Task: pick out, from 9 crystals that contain vanadium, one with a formation energy of −1.81 eV/atom (within 0.07 eV/atom). The formation energy comes from PBEsol runs in VASP 6.6.1, one crystal per run. We start from known values. Earlier calculations give the mean nearest-neighbour distance listed here for each candidate.

```
candidate  structure  mean nearest-neighbour distance (Å)
Ta3VO10         P4mm                                 1.85
Li2VBiO6          R3                                 1.92
V2RuBiO6          R3                                 1.98
VNiCu           Imm2                                 2.48
VZnCu2S4         I-4                                 2.25
V2WMoO10         P-4                                 1.73
VMnAlB2         C2/m                                 2.01
ZrTiVN3         I4mm                                 2.05
VCrSiC           R3m                                 2.11
```

In crystals that contain vanadium, mean nearest-neighbour distance and formation energy mostly move together. Those with a larger mean nearest-neighbour distance tend to have a higher formation energy. We choose with this in mind.

We begin with Ta3VO10. It gives −2.59 eV/atom.

A larger mean nearest-neighbour distance should bring the value up. So we try ZrTiVN3, at 2.05 Å. The result is −1.62 eV/atom.

Drawing a straight line through the last two results suggests a mean nearest-neighbour distance of about 2.01 Å. Next is VMnAlB2, which comes nearest with 2.01 Å. It returns −0.60 eV/atom.

VMnAlB2 does not follow the rule of thumb. Its result is further from the target. Other things besides the mean nearest-neighbour distance matter, so we press on. A smaller mean nearest-neighbour distance should bring the value down. So we try Li2VBiO6, at 1.92 Å. The result is −1.79 eV/atom.

This is the crystal we were looking for.